Using GPAW with PBEsol, we determine the shear strain between [1-100] and [0001] at which the mean nearest-neighbour distance of FeNi (WC type) comes to 2.454 Å, allowing a tolerance of 0.002 Å. Runs are limited to 0, +1.5, +3 and +4.5 %, and no intermediate settings are available.

We begin at 0 %, which gives 2.479 Å. A value that is too high at the outermost setting leaves only one direction for the search. The next run therefore used +1.5 %, and the value obtained was 2.471 Å. A straight line through the last two runs reaches the target at about +4.7 %. The nearest available setting is +4.5 %, which gives 2.440 Å. A linear estimate from the last two results places the target near +3.1 %. We therefore run at +3 %, the closest available setting, and obtain 2.455 Å. With this, the target of 2.454 Å is met within the tolerance, and the search stops here.